Among 12 crystals that contain tungsten, we search for an effective electron mass of 0.83 mₑ, with a tolerance of 0.10 mₑ. The effective electron mass is calculated for one candidate after another, with PBE in CP2K.

We already have the minimum direct gap for each candidate from earlier calculations. Here they are.

| candidate | minimum direct gap (eV) |
|---|---|
| MgZnW2O8 (P2) | 3.15 |
| Li2HfWO6 (C2) | 3.56 |
| WSe3 (P4/ncc) | 0.60 |
| WSi3O8 (C2) | 1.41 |
| Mg3WPb3Sb2O14 (P321) | 2.55 |
| WMoO6 (Amm2) | 1.48 |
| MgCd2WO6 (I4/m) | 1.71 |
| Hg3WPb3Sb2O14 (P321) | 1.73 |
| HfTiW2N4O4 (Cm) | 1.48 |
| WSnO5 (Pc) | 1.05 |
| ScAl5WO12 (P1) | 3.11 |
| HfWO5 (Pmn2_1) | 1.13 |

Earlier results for crystals that contain tungsten show a trend. Those with a larger minimum direct gap mostly have a larger effective electron mass. I used this to choose the next candidate.

Our first candidate is Li2HfWO6, with a calculated effective electron mass of 2.97 mₑ.

The value is too high, so the next crystal needs a smaller minimum direct gap. We try Hg3WPb3Sb2O14 (1.73 eV) and get 0.83 mₑ.

This is within the tolerance of the target. So this is the crystal we were looking for.